Which of 15 crystals of three elements has a refractive index of 2.632, within 0.040? I calculate the refractive index with PBE in VASP, one candidate at a time. Earlier calculations provide the band gap for each candidate, as follows.

| candidate | band gap (eV) |
|---|---|
| SnSiO4 (I4_1md) | 2.11 |
| Al2PCl (Pmn2_1) | 0.60 |
| NaAlH4 (I4_1/a) | 4.64 |
| Be4SeS3 (P-43m) | 2.66 |
| Si2CO6 (C2) | 6.10 |
| Al4As3P (Amm2) | 1.34 |
| KZnF3 (cubic perovskite) | 3.64 |
| Ca2SnO4 (Pbam) | 2.71 |
| NaYO2 (R-3m) | 4.27 |
| MgHfO3 (R3m) | 1.90 |
| HfGeO4 (P6_3mc) | 4.49 |
| ScAlO3 (R3c) | 4.67 |
| CaTiO3 (R3m) | 2.40 |
| ZrSi3O8 (C2/m) | 3.01 |
| SnSiO4 (I-4) | 3.17 |

Among crystals of three elements, those with a larger band gap have mostly shown a lower refractive index in earlier results. I relied on this when selecting candidates.

I start with KZnF3, whose refractive index comes out at 1.534. Since the value is below the target, I choose Al2PCl, whose band gap is smaller at 0.60 eV. Its result is 2.635. This crystal meets the target of 2.632, which ends the search.